### Setting the transverse strain of Li2MnCoAs2 (P-4m2) by adjustment of strain along [100] under uniaxial stress

At which strain along [100] under uniaxial stress does the transverse strain of Li2MnCoAs2 (P-4m2) come to -0.413 %, within 0.050 %? Calculations with MACE-MPA-0, performed in MACE 0.3.16, are used to answer this. Calculations are available only at the following settings: -1.6, -0.8, +0.8 and +1.6 %.

An initial run is made at +0.8 % and gives -0.221 %. The value so far is too high. Since a crystal that is stretched in one direction usually shrinks across it, the next run uses +1.6 %, which gives -0.426 %. This meets the tolerance, and the search is complete after two runs. By interpolation between the runs, a value of exactly -0.413 % corresponds to about +1.549 %.